In this example, the question is which of 14 crystals that contain bismuth has a band gap of 2.18 eV, within 0.09 eV. We calculate the band gap for one candidate at a time, using PBE in Quantum ESPRESSO 7.5. For the geometry, the structures were taken as relaxed earlier with PBE+D3(BJ). To guide the choice, the table below gives the known mean atomic mass for every candidate.

| candidate | structure | mean atomic mass (u) |
|---|---|---|
| BiI3 | P-31m | 147.4 |
| Zn2HgBiP | P4mm | 114.3 |
| MnBi2Te2Se2 | R3m | 126.6 |
| AuBiH4O4 | P2/m | 47.4 |
| Bi4TeSe5 | C2/m | 135.8 |
| Bi2SbAsS4I4 | Pm | 104.2 |
| NbBi2SbI2 | P-6m2 | 147.7 |
| CuBiCl4 | C2/m | 69.1 |
| AlBiO3 | cubic perovskite | 56.8 |
| Bi3Te2S | P-3m1 | 152.4 |
| AlBiO3 | R3c | 56.8 |
| Bi2Te3 | R-3m | 160.2 |
| Bi2Se3 | R-3m | 131.0 |
| MnBi2Te2Se2 | R-3m | 126.6 |

For crystals that contain bismuth, earlier results show a common pattern: when the mean atomic mass is higher, the band gap is mostly smaller. Let's use that to pick candidates. To start, we calculate Bi4TeSe5 and obtain 0.24 eV. This is too low, so a crystal with a lower mean atomic mass is taken next: AlBiO3 (cubic perovskite), with 56.8 u. It gives 1.60 eV. That falls short, so the next candidate is AuBiH4O4, with a lower mean atomic mass of 47.4 u. Its result is 2.21 eV. This crystal matches the target, which ends the search after three runs.